## Searching crystals of three elements for a given band gap

Among 12 crystals of three elements, the search looks for one with a band gap of 0.41 eV (within 0.07 eV). Each candidate is calculated separately with PBE+D4 in CP2K. Previous calculations provide the formation energy of each candidate. They are summarised in the table below.

| candidate | structure | formation energy (eV/atom) |
|---|---|---|
| In5As4P | R3m | -0.18 |
| GaSb7As8 | Pm | 0.00 |
| CdHgS2 | P-4m2 | -0.48 |
| BaMgSe2 | R-3m | -1.56 |
| In3Au5O4 | C2/m | -0.15 |
| Lu4Bi3P | Pm-3m | -0.86 |
| La2Se2S | P-6m2 | -1.79 |
| In3Cu5O4 | C2/m | -0.38 |
| In2SeS | P-3m1 | -0.56 |
| Al4BiSb3 | P-4m2 | -0.03 |
| In2SeS | P-6m2 | -0.56 |
| MgZn2S3 | I-4m2 | -1.13 |

Within crystals of three elements, previous results show an opposite trend between the two properties: as the formation energy increases, the band gap mostly decreases. The next candidate is chosen with this in mind.

1. The search starts with CdHgS2, whose band gap turns out to be 0.27 eV.
2. The last result is too low, so a crystal with a lower formation energy is next: In2SeS (P-6m2), whose formation energy is -0.56 eV/atom. It gives 0.37 eV.

The result for In2SeS (P-6m2), 0.37 eV, is within the tolerance, so the search ends here after two runs.